Which thickness of a film with (11-20) faces gives Al2PN (R3m) a surface energy of 0.461 J/m², within 0.020 J/m²? Calculations with PBEsol in Quantum ESPRESSO 7.5 will tell us. The runs available to us cover 5.2, 6.9, 8.6 and 10.3 Å, and nothing in between.

The first run, at 5.2 Å, gives 0.907 J/m². Look at where we started: an end of the range, and the value was already too high. Only one direction is left, so we go to 6.9 Å, which gives 0.605 J/m².

We moved toward the target but fell short. Continuing in the same direction to 8.6 Å gives 0.555 J/m². Right direction, but not far enough yet. Next is 10.3 Å, further along, with 0.450 J/m². Close enough to 0.461 J/m², and the search ends after four runs.